# Matching a wanted bulk modulus within crystals of three elements

We want a crystal with a bulk modulus of 81.90 GPa, give or take 7.00 GPa, from a set of 15 crystals of three elements. Each candidate gets its own PBE calculation in Quantum ESPRESSO.

For reference, the table below gives the volume per atom of the candidates, taken from earlier calculations.

```
candidate         volume per atom (Å³)
LiBeP (P4/nmm)                    13.0
InAlSb2 (P-4m2)                   33.0
Al3GaP4 (P-43m)                   20.9
Sc2InN3 (I4/mmm)                  12.0
Mg3ZnO4 (P4/mmm)                   9.8
Ag2SiF6 (Fm-3m)                   13.7
ScRu3C (Pm-3m)                    13.5
Si10GeSn (Cm)                     21.8
Nb2AsP3 (Cm)                      16.7
GaInSb2 (P3m1)                    33.2
Cd2SeS (P4/mmm)                   22.0
NaSbF4 (R-3m)                     15.1
TiGeO4 (Cmmm)                     10.3
Mg3Te2Se (P3m1)                   31.8
MgSnN2 (I-42d)                    14.3
```

The choice is guided by earlier results for crystals of three elements. There, crystals with a larger volume per atom mostly had a lower bulk modulus.

The search opens with Sc2InN3, whose bulk modulus is 183.59 GPa. The result is too high. We move to Cd2SeS, whose volume per atom is larger at 22.0 Å³, and get 66.18 GPa. By a linear estimate, the target needs a volume per atom of about 20.7 Å³. Among the remaining crystals, Al3GaP4 is closest at 20.9 Å³. Its result is 80.85 GPa. This is the crystal we were looking for, so the search stops here.